Adjustment of pressure to obtain a given lattice parameter a in KI (rock salt)

The aim is to find the pressure for which KI (rock salt) has a lattice parameter a of 6.608 Å, to within 0.030 Å. Calculations with PET-MAD-S 1.6, carried out in UPET 0.3.1, serve this purpose. For this purpose, computations are limited to the values 0, 2, 4, 6 and 8 GPa.

An initial calculation at 0 GPa yields 7.077 Å. It is known that pressure usually shortens the lattice parameters. As the value at this stage is too high, the search proceeds to 2 GPa, which gives 6.791 Å. A straight line fitted to the last two values meets the target at approximately 3.3 GPa. The run at 4 GPa, the setting closest to this estimate, returns 6.614 Å. With this result the target of 6.608 Å is met within the tolerance, and the search is complete.